Our question concerns LiZnP (half-Heusler): what pressure brings its band gap to 1.109 eV, give or take 0.010 eV? To find out, we run WC calculations in PySCF 2.15.1. All calculations start from structures that were relaxed with r2SCAN in a previous step. Keep in mind that runs are available only at 0, 3, 6, 9 and 12 GPa, so the answer has to be one of these values.

We begin with a run at 0 GPa, which gives 1.232 eV. Since the first run already sat at an end of the range and came out too high, the search can only move the other way. 6 GPa gives 1.104 eV. This result is within the tolerance, which completes the search.